The aim is to find, among 13 crystals of four elements, a crystal whose effective electron mass is 0.40 mₑ within 0.02 mₑ. Each candidate is calculated in turn with vdW-DF-C09 in SIESTA 5.4.2. All crystal structures had previously been relaxed using PBEsol. Earlier calculations provide the minimum direct gap for every candidate. The following table collects these values.

| candidate | minimum direct gap (eV) |
|---|---|
| LuTa4AgO12 (P-1) | 2.478 |
| LaLuMgO4 (I4mm) | 3.014 |
| Al2GaIn3N6 (P3m1) | 0.666 |
| KLi3H8N4 (I-4) | 2.369 |
| Zn2CdHgTe4 (R3m) | 0.388 |
| MgZnSn2O6 (R3) | 2.082 |
| Si4GeSnN8 (P1) | 3.097 |
| TaAlGe2O6 (Fm-3m) | 2.001 |
| Sr2ZrSnO6 (P4/m) | 3.690 |
| LaLuMgSe4 (I4mm) | 1.532 |
| ScInAg2F6 (Fm-3m) | 0.405 |
| Ba2TaAlO6 (P4/mmm) | 1.241 |
| CsNaTa2O6 (Amm2) | 2.442 |

We rely on a trend found in earlier results for crystals of four elements. A larger minimum direct gap there mostly comes with a larger effective electron mass. This trend informs which candidate to try.

1. The first candidate is Al2GaIn3N6, with an effective electron mass of 0.11 mₑ.
2. The result is below the target. A larger minimum direct gap is chosen next: LaLuMgSe4, with 1.532 eV, which gives 0.59 mₑ.
3. A linear estimate from the last two results places the target near a minimum direct gap of 1.189 eV. The closest remaining candidate is Ba2TaAlO6, at 1.241 eV, which gives 0.40 mₑ.

The crystal therefore meets the target. No further candidates were examined.